### Looking through crystals that contain yttrium for the required Young's modulus

Among 11 crystals that contain yttrium, I am looking for one with a Young's modulus of 124 GPa, within 7 GPa. I calculate the Young's modulus one candidate at a time with HSE06 in the unnamed code.

Before choosing, I collected the formation energy of each candidate from earlier calculations, as shown in the following table.

\begin{tabular}{lrr}
\hline
candidate & structure & formation energy (eV/atom) \\
\hline
YAlCO & P6\_3mc & -1.778 \\
Y3Zn2Au & P4/mmm & -0.571 \\
La3YO & Pm-3m & -1.153 \\
Y3Zn2Ag & P4/mmm & -0.384 \\
Y3MgN & Pm-3m & -0.798 \\
Y3AlO & Pm-3m & -1.430 \\
YGaCO & P6\_3mc & -1.452 \\
Y3Mg2Al & P-3m1 & -0.283 \\
Y3Zn2Pd & P4/mmm & -0.616 \\
YScCO & P6\_3mc & -1.959 \\
Y3MgO & Pm-3m & -1.251 \\
\hline
\end{tabular}

To choose the next candidate, I relied on earlier results for crystals that contain yttrium: in these, a higher formation energy mostly comes with a lower Young's modulus. The first candidate is YScCO, with a Young's modulus of 183 GPa. The value is above the target. I therefore chose YGaCO, with its higher formation energy of -1.452 eV/atom, and got 250 GPa. For YGaCO the value moved the wrong way, contrary to what the rule of thumb suggests. So the formation energy does not decide everything, and I carry on. Since the result is too high, I moved to Y3Zn2Ag, whose formation energy is higher at -0.384 eV/atom. The result is 88 GPa. Drawing a straight line through the two latest results suggests a formation energy of roughly -0.621 eV/atom. The closest remaining crystal is Y3Zn2Pd, at -0.616 eV/atom, which yields 91 GPa. Since the result is too low, I moved to Y3MgN, whose formation energy is lower at -0.798 eV/atom. The result is 120 GPa. This crystal meets the target of 124 GPa, and I stopped the search here.